**Selecting among crystals that contain indium by density**

Among 9 crystals that contain indium, one with a density of 5.39 g/cm³, to within 0.20 g/cm³, is sought. Each candidate is calculated in turn with PET-OMat-S in UPET 0.3.1.

The table lists the known mean atomic mass of every candidate.

| candidate | structure | mean atomic mass (u) |
|---|---|---|
| AlGaIn4N6 | P3m1 | 53 |
| AlInSbN | R3m | 69 |
| ZnInPt | Imma | 125 |
| InAgSe2 | P-4m2 | 95 |
| Al3In | I4/mmm | 49 |
| In4Au3Sn2 | P3m1 | 143 |
| Li3In | Fm-3m | 34 |
| Mg2InCuS4 | I-42m | 44 |
| In2AsN | R3m | 80 |

Earlier results for crystals that contain indium show that those with a higher mean atomic mass mostly have a higher density. This trend guided the choice of candidates.

1. The first candidate is ZnInPt, with a density of 11.64 g/cm³.
2. Too high, so the search moves to a lower mean atomic mass. Mg2InCuS4, with 44 u, gives 3.29 g/cm³.
3. A straight line through the last two points suggests a mean atomic mass of about 64 u, so AlInSbN, with 69 u, is next. It gives 5.20 g/cm³.

This is the crystal that was looked for, and the search ends.